To find which of 14 crystals that contain arsenic reaches a density of 6.863 g/cm³ (within 0.200 g/cm³), I calculated candidates one after the other using PBE in VASP. Below is the mean atomic mass of each candidate, which was known beforehand.

```
candidate   structure  mean atomic mass (u)
AlB2As3        P6/mmm                 45.56
Sc2AsSe         P-4m2                 60.95
Pb4As           Im-3m                180.74
AlBAs2          I-42d                 46.91
Zn3As      Cu3Au type                 67.77
AlB2As3         P-3m1                 45.56
BAs              Pmmm                 42.87
Cd2As3          P-3m1                 89.92
RuAs3           Fm-3m                 81.46
LiGe6As8        Fm-3m                 69.47
Sn5As3          P-62m                102.29
AsSe4            Cmmm                 78.16
BSb2As3        P6/mmm                 79.85
Os2ReAs3         P4mm                131.91
```

For crystals that contain arsenic, previous results suggest that the mean atomic mass and the density mostly rise together. Candidates with a higher mean atomic mass should therefore have a higher density, and I chose on that basis.

1. Starting with BAs, I got a density of 4.862 g/cm³.
2. That is too low, so the next candidate needed a higher mean atomic mass: RuAs3, with 81.46 u. It gave 8.183 g/cm³.
3. A linear estimate from the last two results gives a mean atomic mass of about 66.12 u. The nearest candidate still left was Zn3As (67.77 u), which gave 6.742 g/cm³.

That matches the target of 6.863 g/cm³, so the search among the crystals ended here after three runs.